We search 11 crystals of four elements for one with a maximum zone-centre phonon frequency without LO shift of 598 cm⁻¹. A deviation of up to 60 cm⁻¹ is accepted. Each candidate is calculated in turn with r2SCAN in VASP. The mean nearest-neighbour distance of every candidate is known from earlier calculations. It is shown below.

| candidate | structure | mean nearest-neighbour distance (Å) |
|---|---|---|
| CuCSN | P6_3mc | 1.469 |
| In3BAs2P2 | Pmm2 | 2.323 |
| ScCuSeO | Pmm2 | 2.140 |
| AlInAsP | Pmn2_1 | 2.430 |
| ScAl2GaN4 | P2/m | 2.065 |
| CaMgFeH6 | F-43m | 1.750 |
| AlInSbN | P-4m2 | 2.240 |
| AlIn3SbAs3 | P3m1 | 2.630 |
| BaSn2PbO6 | Amm2 | 2.169 |
| Si2GeSnO8 | Cmmm | 1.820 |
| B3SbAsP | Cm | 2.029 |

Earlier results for crystals of four elements show a pattern. Those with a larger mean nearest-neighbour distance mostly have a lower maximum zone-centre phonon frequency without LO shift. This guides our choice among them.

The first candidate is AlIn3SbAs3. Its maximum zone-centre phonon frequency without LO shift comes out at 314 cm⁻¹. Since the result is too low, the next candidate has a smaller mean nearest-neighbour distance. It is AlInAsP, whose mean nearest-neighbour distance is 2.430 Å. The calculation gives 421 cm⁻¹. A linear estimate suggests a mean nearest-neighbour distance of about 2.099 Å. No remaining candidate is closer to this than ScAl2GaN4, at 2.065 Å. The calculation gives 742 cm⁻¹. A straight line through the last two results puts the target at a mean nearest-neighbour distance of about 2.229 Å. Among the remaining candidates, AlInSbN comes nearest, at 2.240 Å. It gives 569 cm⁻¹. The value meets the target of 598 cm⁻¹. The search ends with this crystal.